Finding the pressure at which NbSbO4 (Cmmm) reaches a target density

At which pressure does the density of NbSbO4 (Cmmm) reach 6.2 g/cm³, within 0.1 g/cm³? Calculations with r2SCAN in the unnamed code are used to find it. The choice of setting is restricted to 0, 4, 8 and 12 GPa.

The search begins at 0 GPa, which gives 5.8 g/cm³.

The search moves to 8 GPa, because the value is too low and pressure raises the density. At 8 GPa the result is 6.0 g/cm³.

Still short of the target in the same direction, so the next run is at 12 GPa. It gives 6.2 g/cm³.

That meets the target of 6.2 g/cm³. Search complete.